## Density across a set of crystals of two elements

Using PBE in VASP, the density of 12 crystals of two elements is calculated one candidate at a time until one lies within 0.4 g/cm³ of 6.5 g/cm³. Each candidate's mean atomic mass is known beforehand and is given here.

| candidate | mean atomic mass (u) |
|---|---|
| HfB4 (R-3m) | 44.3 |
| PtB (P4/mmm) | 102.9 |
| ZnGe3 (Cu3Au type) | 70.8 |
| Be3B (P-6m2) | 9.5 |
| AlC (rock salt) | 19.5 |
| Zr2W (rutile) | 122.1 |
| Tl2F (P4/mmm) | 142.6 |
| ZnS (Cmcm) | 48.7 |
| TlOs3 (Cu3Au type) | 193.8 |
| TaBr2 (P6/mmm) | 113.6 |
| Ti2Hg (F-43m) | 98.8 |
| KGe5 (I-4m2) | 67.0 |

Among crystals of two elements, a higher mean atomic mass has mostly gone with a higher density in earlier results, and the search uses this as a guide. The search begins with KGe5. Its density is 3.5 g/cm³. The result falls short of the target. The next candidate therefore has a higher mean atomic mass: Ti2Hg (98.8 u), which gives 7.6 g/cm³. This is too high, so a crystal with a lower mean atomic mass is next: ZnGe3, with a mean atomic mass of 70.8 u. It gives 6.3 g/cm³. This result lies within the tolerance, so this crystal is the one looked for.